The biaxial strain in the (10-10) plane at which Al3InO6 (R3) reaches a given density

At what biaxial strain in the (10-10) plane does the density of Al3InO6 (R3) come to 5.029 g/cm³, within 0.007 g/cm³? This is answered by calculations with PBEsol, carried out in GPAW 26.7.0. Within this data set, results can only be looked up at -0.75, 0, +0.75 and +1.5 %.

At −0.75 %, the first calculation gives 5.132 g/cm³.

So far the value is too high. It is known that stretching a crystal usually lowers its density. This points to +0.75 % as the next setting, and the run there gives 5.032 g/cm³. Since this falls within the tolerance, the search is complete.